Dependence of the volume per atom of AgSbPCl (Amm2) on pressure, with a search for a set value

This section determines the pressure at which the volume per atom of AgSbPCl (Amm2) reaches 19.9 Å³, within 0.1 Å³. The answer is obtained from LDA calculations in SIESTA. The available runs are restricted to the settings 0, 1.5, 3 and 4.5 GPa.

At 0 GPa, the first run yields 20.6 Å³.

The last value was too high. Because pressure lowers the volume per atom, the search continued at 3 GPa, where the value is 19.8 Å³.

This meets the target within the tolerance, and the search is concluded.

An interpolation between the runs gives about 2.63 GPa for exactly 19.9 Å³.